Finding the pressure that gives AlRu (CsCl type) a chosen melting point

Which pressure gives AlRu (CsCl type) a melting point of 2924.34 K within 10.00 K? Runs with r2SCAN in VASP answer this. A machine-learned potential gave a first melting point, which was then corrected to r2SCAN. The available settings are limited to 0, 2, 4 and 6 GPa.

Run 1 at 2 GPa: 2727.35 K. Too low, direction unknown from one run. Second run at 4 GPa gives 2845.33 K. By a straight line through the last two runs, the target lies at about 5.3 GPa. Run at 6 GPa, the nearest available: 2917.60 K. This meets the target: 2917.60 K at 6 GPa, reached in three runs.